For MoC (P6_3/mmc), the question was at which pressure its lattice parameter c would equal 11.31 Å, to within 0.01 Å. Runs with r2SCAN in the unnamed plane-wave code were made to answer it. The calculations were restricted to the settings 0, 4, 8 and 12 GPa, and no other values were accessible.

The search began at 12 GPa, which gave 11.25 Å.
Because pressure usually shortens the lattice parameters, and the value obtained so far was too low, the appropriate next setting was 4 GPa. It gave 11.31 Å.
Since this fell within the tolerance, the search stopped after two runs.